# Finding the biaxial strain in the (010) plane at which TaNb2W3C5 (Cm) reaches a set volume per atom

At which biaxial strain in the (010) plane does the volume per atom of TaNb2W3C5 (Cm) reach 11.695 Å³, within 0.030 Å³? I answer this with MACE-MPA-0 calculations in MACE 0.3.16. Runs are possible at -2, -1, 0, +1 and +2 %, and at no settings outside this list.

The run at 0 % comes first and gives 11.848 Å³. So far the result has been too high. Stretching a crystal usually gives it more volume, which is why I chose -1 % for the next run. The result was 11.712 Å³. This result is close enough to the target of 11.695 Å³, and I end the search after two runs.